# Adjusting pressure to obtain a given lattice parameter b for Si6GeC5 (Cm)

Calculations with PBE, run in GPAW 26.7.0, are used to locate the pressure at which the lattice parameter b of Si6GeC5 (Cm) comes to 3.109 Å, with a tolerance of 0.004 Å. Calculations are available at 0, 4, 8 and 12 GPa and at no other settings.

A first calculation is made at 0 GPa and returns 3.165 Å. The value so far is too high. Since pressure usually shortens the lattice parameters, the next setting is 8 GPa, which gives 3.111 Å. Here the result agrees with the target of 3.109 Å to within the tolerance, and the search closes after two runs.